We have 9 crystals of four elements. We want one with a mean nearest-neighbour distance of 2.2536 Å, give or take 0.0200 Å. Each candidate is calculated in turn with PBE in CP2K.

Each candidate's mean atomic mass is known in advance, as follows:

| candidate | mean atomic mass (u) |
|---|---|
| Al3Ga3WO12 (R3) | 35.0 |
| YGa2InO6 (R3) | 43.9 |
| Ba2TaSbO6 (P4/mmm) | 67.3 |
| ZnSiBi2O6 (R3) | 60.7 |
| SrHfBi2Sb4 (P4/mmm) | 146.4 |
| Co2PdRuSi8 (R3m) | 45.8 |
| ReWMoS9 (P3m1) | 62.9 |
| ZnCu2GeSe4 (I-42m) | 72.6 |
| Bi4TeSeO4 (C2/m) | 110.6 |

Earlier results on crystals of four elements help here. Where the mean atomic mass is higher, the mean nearest-neighbour distance is mostly larger. The next candidate is chosen on this basis. The first candidate is SrHfBi2Sb4. Its mean nearest-neighbour distance comes out as 3.2836 Å. Above the target, so we move to a lower mean atomic mass. ZnSiBi2O6 (60.7 u) yields 1.9554 Å. Linear estimate from the last two results: mean atomic mass about 79.9 u. Closest remaining candidate ZnCu2GeSe4 (72.6 u) gives 2.4465 Å. The linear estimate from the last two results is a mean atomic mass of about 67.9 u. Among the remaining candidates, Ba2TaSbO6 is nearest, with 67.3 u. The result is 2.2486 Å. That crystal meets the target of 2.2536 Å. The search ends after four runs.